# Finding the pressure that gives Ti (P6/mmm) the wanted lattice parameter a

We're searching for the pressure that gives Ti (P6/mmm) a lattice parameter a of 4.327 Å, plus or minus 0.006 Å, by running LDA in GPAW at several settings. We can only run the calculation at a fixed set of settings, namely 0, 3, 6 and 12 GPa.

The first run, at 0 GPa, gives 4.450 Å. The value so far is too high. We know that pressure usually shortens the lattice parameters, so the next setting should lie on the side that corrects this. That points to 6 GPa, which gives 4.383 Å. A straight line through the last two results hits the target at roughly 11.0 GPa. The nearest setting to that is 12 GPa, which gives 4.326 Å. With 4.326 Å at 12 GPa, the target is met, after three runs altogether.